**Finding the biaxial strain in the (110) plane that gives YN (rock salt) a chosen density**

Runs with PBEsol in Quantum ESPRESSO are used to find the biaxial strain in the (110) plane that brings the density of YN (rock salt) to 6.11 g/cm³, within 0.01 g/cm³. The choice is limited to -1.6, -0.8, 0, +0.8 and +1.6 %, since runs are possible only there.

A first run at +1.6 % yields 5.83 g/cm³.

+0.8 % comes next and gives 5.90 g/cm³. It was chosen because the value so far is too low and stretching a crystal usually lowers its density.

A straight line through the last two runs reaches the target at about −1.60 %. The nearest available setting, −1.6 %, gives 6.11 g/cm³.

That lies close enough to the target of 6.11 g/cm³, and the search stops here.